Searching crystals that contain arsenic for a wanted effective electron mass

Using r2SCAN in VASP, we calculate the effective electron mass of 10 crystals that contain arsenic one by one until we find an effective electron mass of 0.349 mₑ within 0.010 mₑ. The table below lists the band gap for each candidate, taken from earlier calculations.

| candidate | structure | band gap (eV) |
|---|---|---|
| Al5As4P | R3m | 1.74 |
| Al8Ga2SbAs5P4 | C2 | 1.52 |
| ZrCoAs | half-Heusler | 1.36 |
| Sr6BiAsN2 | Fm-3m | 0.68 |
| Ga4In2Sb3AsP2 | P1 | 0.48 |
| Ga3SbAsP | Cm | 0.76 |
| AlInAs2 | Cm | 1.13 |
| Tl3AsSe3 | R3m | 1.00 |
| AlGaIn8As10 | Cm | 0.31 |
| AlGa4Sb2As3 | Cm | 0.68 |

For crystals that contain arsenic, earlier results suggest a simple rule: a larger band gap usually means a larger effective electron mass. We let this rule steer the search.

Our first candidate, Ga3SbAsP, gives 0.063 mₑ. As the value falls short of the target, the next candidate is chosen with a larger band gap. This is Tl3AsSe3 (1.00 eV), which yields 0.345 mₑ. So this is the crystal we were looking for.